**Search among crystals of two elements for a specified degree of spin polarisation near the Fermi level**

The aim is to find which of 11 crystals of two elements has a degree of spin polarisation near the Fermi level of 74 %, to within 4 %. The degree of spin polarisation near the Fermi level is calculated for one candidate at a time with r2SCAN+rVV10 in VASP 6.6.1. Each structure had already been relaxed with r2SCAN, and these calculations were performed on the resulting geometries. The search is guided by the mean atomic mass, which is already known for all candidates:

```
candidate	mean atomic mass (u)
VAg3 (Cu3Au type)	93.64
CoRu7 (P-6m2)	95.80
CoCu3 (Cu3Au type)	62.39
Co7Ir3 (P3m1)	98.92
Fe3Pt (Cu3Au type)	90.65
VO2 (rutile)	27.65
CoNi2 (CdI2 type)	58.77
CoNi3 (Cu3Au type)	58.75
VO2 (P4_2/mnm)	27.65
Co2As (P4/nmm)	64.26
MnIr (Cmmm)	123.58
```

Earlier results for crystals of two elements show that those with a higher mean atomic mass mostly have a lower degree of spin polarisation near the Fermi level, and this guides the choice of candidates.

Starting with Co7Ir3 gives a degree of spin polarisation near the Fermi level of 38 %. This is too low, so a crystal with a lower mean atomic mass comes next: Co2As, whose mean atomic mass is 64.26 u. It gives 45 %. With the value below the target, a candidate with a lower mean atomic mass is needed, and VO2 (rutile) (27.65 u) gives 100 %. The result lies above the target. The next choice, CoNi2, has a higher mean atomic mass of 58.77 u and gives 73 %. This is the crystal that was sought, and the search ends here.